Controlling the band gap of HgTe (zinc blende) with the thickness of a film with (110) faces

Runs with PW91 in PySCF were used to locate the thickness of a film with (110) faces at which the band gap of HgTe (zinc blende) equals 1.419 eV to within 0.050 eV. All geometries come from an earlier relaxation with PBEsol. The set of possible settings is fixed: 4.6, 6.9, 9.2 and 11.5 Å.

At 11.5 Å, the first calculation gives 0.442 eV. The first result, taken at the outermost setting, was under the target. The search can only move one way from there, so 9.2 Å followed, giving 0.674 eV.

That moved toward the target without reaching it, so the next run is at 4.6 Å. It gives 1.399 eV. The value is acceptably close to 1.419 eV, so no further runs are needed.